Candidates: 8 crystals that contain fluorine. The volume per atom of each is calculated in turn with HSE06 in the unnamed plane-wave code until one reaches 16.63 Å³ within 0.20 Å³.

The mean atomic mass of each candidate is already known and is listed below.

| candidate | structure | mean atomic mass (u) |
|---|---|---|
| MgF2 | rutile | 20.8 |
| Li6SiSn2F18 | P3 | 24.0 |
| Li2ZrF6 | P-31m | 24.3 |
| SrCaF4 | P4/mmm | 33.9 |
| CaF2 | fluorite | 26.0 |
| Li2SiF6 | P321 | 17.3 |
| PbF2 | Pnma | 81.7 |
| Li6Si2SnF18 | P3 | 20.7 |

The choice of candidate follows a trend seen in earlier results for crystals that contain fluorine. There, a higher mean atomic mass mostly comes with a larger volume per atom.

Candidate 1: CaF2. Result: 13.62 Å³. To raise the value, a crystal with a higher mean atomic mass is taken: SrCaF4, at 33.9 u. Its result is 14.98 Å³. The last value is too low. Moving to a higher mean atomic mass, the next candidate is PbF2, with 81.7 u. It gives 16.60 Å³. With 16.60 Å³, PbF2 meets the target of 16.63 Å³.